Using PBEsol in FLEUR MaX-R8.1, we calculate the effective electron mass of 9 crystals of space group R3m one by one until we find an effective electron mass of 0.74 mₑ within 0.03 mₑ. Before the calculations, all structures were relaxed with a different method, r2SCAN.

From earlier calculations we have the following values of band gap for the candidates.

| candidate | band gap (eV) |
|---|---|
| InAlSb2 | 0.31 |
| Al3GaSbAs3 | 0.53 |
| NaNbO3 | 2.36 |
| GeSnTeS | 0.40 |
| AlGaAsP | 1.18 |
| GePbTeS | 0.61 |
| Ga3In2P5 | 0.74 |
| ZrSiC2 | 0.96 |
| KNbO3 | 2.28 |

Earlier results for crystals of space group R3m show that those with a larger band gap mostly have a larger effective electron mass. We use this to decide which candidate to try next.

1. We start with Ga3In2P5 and obtain 0.09 mₑ.
2. The result is below target, so KNbO3, with a larger band gap of 2.28 eV, is next. It gives 0.75 mₑ.

This is the crystal that meets the target of 0.74 mₑ, so the search is complete.